Here we search for the biaxial strain in its plane that gives Ti3SnSe8 (single layer) a film height of 2.947 Å, within 0.006 Å, using GFN1-xTB in tblite 0.8.0. Only the settings -2, -1, 0, +1 and +2 % are available for runs.

The first run, at 0 %, gives 2.918 Å.

Too low. To learn which way to move, we run a second time at -1 % and get 2.947 Å.

The result is within the tolerance, so no more runs are needed. The search took two runs.